We're searching for the biaxial strain in the (001) plane that gives K2TaNbO6 (Fm-3m) a volume per atom of 12.71 Å³, plus or minus 0.03 Å³, by running PBE in GPAW 26.7.0 at several settings. The set of possible runs is limited to -2.4, -1.6, -0.8 and 0 %.

The first run, at 0 %, gives 13.03 Å³. The current value is too high. It is known that stretching a crystal usually gives it more volume. Following that, the next setting is −0.8 %, with a result of 12.86 Å³. A linear estimate from the last two points puts the target near −1.51 %. So we go to −1.6 %, the closest available setting, and get 12.70 Å³. That meets the target: at −1.6 % we get 12.70 Å³, after three runs in total.